### Biaxial strain in the (001) plane as a means to set the band gap of TlSbO2 (P4mm)

For TlSbO2 (P4mm), the band gap is to reach 1.039 eV, within 0.008 eV. The biaxial strain in the (001) plane needed for this is found with PBE+D3(BJ) calculations in CP2K. The available runs are limited to -2.25, -1.5, -0.75 and 0 %.

A first run is made at 0 %. The result is 1.151 eV.

Too high a result at the end of the range leaves only one direction open. The first run gave such a result. The next run therefore uses −1.5 %. It yields 1.041 eV. The result is close enough to the target. The search took two runs.